Which of 12 films with (10-10) faces comes to a surface energy of 1.56 J/m², within 0.10 J/m², was determined through successive PET-OMAD-S calculations in UPET 0.3.1, one candidate per run.

For each candidate, the mean nearest-neighbour distance had already been calculated. These values are as follows.

```
candidate       crystal structure    film  mean nearest-neighbour distance (Å)
LiYSi(10-10)                P-62m  12.0 Å                                 2.73
Sc2InN3(10-10)              P-3m1  11.2 Å                                 2.12
ZrHfC2(10-10)                R-3m   3.8 Å                                 2.15
HgSe(10-10)              wurtzite   7.5 Å                                 2.58
GaN(10-10)               wurtzite   5.5 Å                                 1.85
TiN(10-10)              NiAs type   5.0 Å                                 2.01
ZnS(10-10)                 P6_3mc   7.7 Å                                 2.21
Zn(10-10)                     hcp  11.5 Å                                 2.62
ZnPtSn2(10-10)              P-3m1  15.2 Å                                 2.63
Mo2C(10-10)                 P-31m  13.5 Å                                 2.07
AlSb(10-10)              wurtzite   3.8 Å                                 2.62
HfTaC2(10-10)                R-3m   5.6 Å                                 2.07
```

The choice was guided by earlier results for films with (10-10) faces, in which a larger mean nearest-neighbour distance usually accompanied a lower surface energy.

1. A calculation for LiYSi(10-10), the first candidate, yields 1.38 J/m².
2. This is too low, so a crystal with a smaller mean nearest-neighbour distance is taken next: Zn(10-10), with a mean nearest-neighbour distance of 2.62 Å. It gives 0.72 J/m².
3. The outcome for Zn(10-10) runs counter to the expected trend, so the mean nearest-neighbour distance cannot be the sole guide. Since the value falls short of the target, the next candidate is HgSe(10-10), whose mean nearest-neighbour distance is smaller at 2.58 Å. Its result is 0.15 J/m².
4. For HgSe(10-10), the value went in the opposite direction to that expected, so the mean nearest-neighbour distance alone does not determine the outcome. As the value is below the target, ZnS(10-10) is chosen next for its smaller mean nearest-neighbour distance of 2.21 Å, and it gives 0.86 J/m².
5. According to a linear estimate, the target corresponds to a mean nearest-neighbour distance of about 1.85 Å. The candidate closest to this among those left is GaN(10-10) (1.85 Å), with a result of 1.58 J/m².

Its result meets the target of 1.56 J/m² within the tolerance, which identifies it as the crystal sought.